### Finding the share of Zr replaced by Ta that gives ZrC (rock salt) its wanted Young's modulus

At which share of Zr replaced by Ta does the Young's modulus of ZrC (rock salt) reach 510.1 GPa, within 7.0 GPa? Calculations with r2SCAN+D3(BJ)-ATM in the unnamed plane-wave code answer this. Only the settings 0, 25, 50 and 75 % are available for a run, and the search stays within them.

A first run at 75 % returns 559.6 GPa.

The search starts at the end of the available range, but the value there is too high. As a result, every remaining candidate lies on one side, and 50 % comes next. It yields 507.4 GPa.

This meets the target of 510.1 GPa within the tolerance, after two runs in total.

The runs suggest, by interpolation, that exactly 510.1 GPa lies at about 51.3 %.